## Search among crystals that contain aluminium for a target density

Target: a density of 7.903 g/cm³, within 0.100 g/cm³. Candidates: 12 crystals that contain aluminium. Each is calculated in turn with revPBE+D3(BJ) in Quantum ESPRESSO. The mean atomic mass of each candidate is already known:

```
candidate     structure  mean atomic mass (u)
Al3GaP4           P-43m                 34.32
Rb2NaAlF6         Fm-3m                 33.49
AlIn2SbP2          P3m1                 73.39
InAlN2              R3m                 42.45
AlBAsN            P-6m2                 31.68
LiAlBr4           P-4m2                 58.92
Al2GaP2N           P3m1                 33.27
LaAlGe           I4_1md                 79.51
AlBSbN            P-6m2                 43.39
Al2Au      antifluorite                 83.64
Rb2AlAuF6         Fm-3m                 50.89
AlN            wurtzite                 20.49
```

For crystals that contain aluminium, mean atomic mass and density mostly rise together: a higher mean atomic mass, a higher density. This guides which candidate comes next.

The search starts with Rb2NaAlF6. The result is 3.693 g/cm³.

Below the target. A higher mean atomic mass is needed, so Al2Au comes next, with 83.64 u. Its result is 7.947 g/cm³.

This is the one that was looked for, with the target of 7.903 g/cm³ met.